What strain along [11-20] under uniaxial stress puts the effective hole mass of Mo2TeSe3 (P3m1) at 1.15 mₑ? Within 0.01 mₑ is good enough. We try settings one by one with PBE+D3(BJ) in VASP. The choices are -1, -0.5, 0, +0.5 and +1 %. Those are the only settings we can run.

We start at +1 %. That gives 1.10 mₑ. Too low at the extreme setting. So we can drop that end and look only the other way. 0 % is next. The result is 1.15 mₑ. That is within the tolerance. We stop here.